The task was to find which of 10 crystals that contain cadmium had a bulk modulus of 65 GPa, within 4 GPa. The bulk modulus was calculated with SevenNet-0 in SevenNet for one candidate at a time.

Earlier calculations had given the mean nearest-neighbour distance for each candidate, as shown in the following table.

```
candidate    structure  mean nearest-neighbour distance (Å)
Cd4HgO5           I4/m                                2.360
Cd2SeS           P-4m2                                2.610
Mg3ZnCdO5         P2/m                                2.149
ZnCd2TeS2         Imm2                                2.543
Zn11Cd            Pmm2                                2.733
CdAl2O4           Cmcm                                1.969
CdCuW2O8            P2                                1.919
MgCdNF            P3m1                                2.069
Mg4ZnCdO6        P-3m1                                2.154
Mg2Zn3Cd3O8       P3m1                                2.032
```

Earlier results showed a trend for crystals that contain cadmium: those with a larger mean nearest-neighbour distance mostly had a lower bulk modulus. This guided which candidate was tried.

The first calculation was for Mg4ZnCdO6, and the result was 151 GPa. Since the result was above the target, I moved to a larger mean nearest-neighbour distance and took Zn11Cd (2.733 Å). This gave 66 GPa. This was the crystal that was being looked for, so the search ended.